The candidates are 13 crystals of three elements, and the target is a minimum direct gap of 1.65 eV, within 0.20 eV. Calculations with revTPSS in VASP 6.6.1 treat them one at a time. Geometries come from a separate, earlier relaxation with PBE.

The table gives the known mean atomic mass of every candidate.

```
candidate  structure  mean atomic mass (u)
Al4GaSb5         R3m                 78.65
MgTiO3          C2/m                 24.03
Sn2Bi2O7       Fd-3m                 69.76
NaBiS2          Fdd2                 74.02
KAlF4          I-4m2                 23.68
RbAuBr3         C2/m                104.43
MgZnO2          C2/m                 30.42
WPb2O5          Pnma                 84.78
Ga3AlN4           Pm                 36.52
LiGaS2           R3m                 35.20
Mg3ZnO4         P3m1                 25.29
LiAlO2      P4_12_12                 16.48
Cs4Sb3As3         Cm                112.17
```

Within crystals of three elements, those with a higher mean atomic mass have mostly shown a smaller minimum direct gap in earlier results, and the selection follows this rule.

1. For Sn2Bi2O7, the first candidate, the result is 2.95 eV.
2. With the result above the target, the search moves to a higher mean atomic mass and takes RbAuBr3 (104.43 u), which gives 0.79 eV.
3. A straight line through the last two results puts the target at a mean atomic mass of about 90.63 u. Of the remaining candidates, WPb2O5 comes nearest with 84.78 u and gives 1.66 eV.

This is the crystal that matches 1.65 eV, found after three runs.